**Finding the biaxial strain in the (0001) plane at which Ga2GeBi2Te7 (P3m1) reaches a target volume per atom**

Using rev-vdW-DF2 in VASP 6.6.1, we search for the biaxial strain in the (0001) plane at which the volume per atom of Ga2GeBi2Te7 (P3m1) equals 29.787 Å³ to within 0.020 Å³. The calculations, however, can be carried out only at -1.5, -0.75, 0, +0.75 and +1.5 %, so any answer has to come from among these settings.

We begin at 0 %, where the calculation yields 30.064 Å³. We know that stretching a crystal usually gives it more volume. With the current value too high, this points us toward -0.75 %, and the run there gives 29.949 Å³.

Fitting a straight line to the last two points, we expect the target at about -1.81 %, so the next run is at -1.5 %, the nearest available setting. It yields 29.784 Å³. Since this is within the tolerance of the target, the search ends at this point.